The question was at which biaxial strain in the (001) plane the mean nearest-neighbour distance of Ge3Sn2 (Cm) comes to 2.5169 Å, within 0.0007 Å. We answered it with GFN1-xTB calculations in tblite 0.8.0. No setting other than 0, +0.75, +1.5 and +2.25 % is accessible to the calculations.

A first calculation at 0 % yielded 2.5114 Å. So far the result is too low. It is known that stretching a crystal usually moves its atoms apart. The search therefore moves to +0.75 %. There the value is 2.5164 Å. This meets the tolerance. In total, the search required two runs.